Si2GeSn (P-4m2): density against biaxial strain in the (001) plane

The task is to determine the biaxial strain in the (001) plane that brings the density of Si2GeSn (P-4m2) to 4.384 g/cm³, allowing a deviation of 0.010 g/cm³. Each run is a PBEsol calculation in Quantum ESPRESSO. Consider only -2, -1, 0, +1 and +2 %, since runs at any other setting are not possible here.

The run at 0 % returns 4.276 g/cm³.

With the value too low, the next setting is chosen on the side indicated by the fact that stretching a crystal usually lowers its density. This is -1 %, and the result is 4.327 g/cm³.

The line through the two most recent results meets the target at roughly -2.1 %. Rounded to an available setting, this is -2 %, giving 4.381 g/cm³.

The target is met at -2 %, where the calculation gives 4.381 g/cm³. This required three runs.